Using PBE in VASP, we search for the pressure at which the lattice parameter c of Ti3TaNb4Ru8 (P4mm) equals 25.9724 Å to within 0.0300 Å. The calculations, however, can be carried out only at 0, 4, 8 and 16 GPa, so any answer has to come from among these settings.

Starting at 0 GPa, we obtain 26.2468 Å.

To correct a value that is too high, we use the fact that pressure usually shortens the lattice parameters. It points to 8 GPa as the next setting, for which we find 25.9592 Å.

With 25.9592 Å at 8 GPa, the target of 25.9724 Å is reached, and the search ends after two runs.

Between the runs, interpolation puts the point of exactly 25.9724 Å near 7.63 GPa.